This search asks which of 10 films that contain antimony reaches an ionisation energy of 5.06 eV, within 0.01 eV. The ionisation energy is computed for a single candidate at each step, with PBE in GPAW 26.7.0.

Earlier work has given us the mean nearest-neighbour distance for all candidates, shown in the following table.

```
candidate	crystal structure	film	mean nearest-neighbour distance (Å)
Al2Ga2InSb5(100)	Imm2	8.9 Å	2.6954
BaCdSbF(100)	P4/nmm	9.3 Å	2.7294
Al2InSb3(11-20)	P3m1	6.7 Å	2.7114
GaSb(11-20)	wurtzite	8.8 Å	2.6626
AlIn2Sb3(100)	I-4m2	6.9 Å	2.7816
GaIn2Sb2As(11-20)	P3m1	6.7 Å	2.6720
In3SbAsP(010)	Cm	6.6 Å	2.6362
AlInSbAs(11-20)	R3m	8.8 Å	2.5692
Ga5Sb2As3(010)	Cm	4.2 Å	2.4889
InSb(11-20)	wurtzite	7.0 Å	2.8481
```

In earlier results for films that contain antimony, mean nearest-neighbour distance and ionisation energy mostly move in opposite directions: a larger mean nearest-neighbour distance tends to mean a lower ionisation energy. For Al2Ga2InSb5(100), the first candidate, we obtain 4.69 eV. With the result below the target, the next choice is In3SbAsP(010), which has a smaller mean nearest-neighbour distance of 2.6362 Å. Its result is 4.89 eV. Drawing a straight line through the two latest results suggests a mean nearest-neighbour distance of about 2.5859 Å. The closest remaining candidate is AlInSbAs(11-20) (2.5692 Å), which gives 4.93 eV. The value falls short, so we look for a smaller mean nearest-neighbour distance. Ga5Sb2As3(010) has 2.4889 Å and gives 5.06 eV. That lies close enough to 5.06 eV, so this is the crystal the search was meant to find.